# Finding a target bulk modulus among crystals that contain silver

Among 11 crystals that contain silver, we look for a bulk modulus of 94.70 GPa, to within 6.00 GPa, running PET-OMat-S in UPET for one candidate after another.

Listed below is the formation energy for each candidate, taken from earlier calculations.

\begin{tabular}{lrr}
\hline
candidate & structure & formation energy (eV/atom) \\
\hline
In3Ag5 & Amm2 & -0.033 \\
NaAgSe & P4/nmm & -0.623 \\
NbAg4 & I4/m & 0.285 \\
Mg5Ag3 & Amm2 & -0.137 \\
NiAgAu4Sn6 & P3m1 & -0.169 \\
TiAgRu2 & I-4m2 & 0.074 \\
Ag2SnTe3 & Cmc2\_1 & -0.151 \\
AgPtW2 & Pmm2 & 0.237 \\
CuAgPdSn & Pm & -0.174 \\
TiAgRuW & P4mm & 0.029 \\
CdNi2Ag2Ge & P-6m2 & 0.062 \\
\hline
\end{tabular}

Earlier results for crystals that contain silver show that those with a higher formation energy mostly have a higher bulk modulus. This guides the choice. Starting with In3Ag5 gives 63.12 GPa. Since the result falls short of the target, TiAgRu2 follows, with a higher formation energy of 0.074 eV/atom, and yields 196.38 GPa. Drawing a straight line through the last two points suggests a formation energy of roughly −0.008 eV/atom, so TiAgRuW (0.029 eV/atom) is next. It gives 147.07 GPa. Between −0.033 eV/atom and 0.029 eV/atom is where the formation energy of the wanted crystal should lie, judging by the results so far and the rule used for the search. No untried candidate lies in that range, so the search ends without a result. The closest value, 63.12 GPa, belongs to In3Ag5.